Goal: an effective hole mass of 0.737 mₑ (tolerance 0.006 mₑ) for AlGaO3 (R3m), by adjusting the biaxial strain in the (0001) plane. Method: TPSS in VASP. The available settings are limited to -2, -1, 0, +1 and +2 %, and I have no runs at any other value.

At -2 %, the first result was 0.823 mₑ. I started at the end of the available range and got a value that was too high. That leaves only the settings on one side, and I continued with 0 %, which gave 0.760 mₑ. From a straight line through the last two runs I expected the target near +0.7 %. The run at +1 %, the nearest setting, gave 0.734 mₑ. The result lies within the tolerance of the target, so no further runs are needed.

For reference, I collect every run from this section below, in the order they were carried out.

```
strain (%)  hole mass (mₑ)
-2                   0.823
0                    0.760
1                    0.734
```